At which biaxial strain in the (0001) plane does the band gap of Ge3N4 (P6_3/m) come to 2.142 eV, within 0.040 eV? Calculations with PBEsol in Quantum ESPRESSO are used to answer this. No runs can be made at settings other than -1.2, 0, +1.2 and +2.4 %.

The search begins at 0 %, which gives 1.958 eV.

A second run at +1.2 % is needed to establish the direction, since the first value is too low. It gives 1.691 eV.

The linear estimate from the last two runs is about -0.8 %. The closest setting that can be run is -1.2 %, and it gives 2.168 eV.

This is within the tolerance, and the search ends here.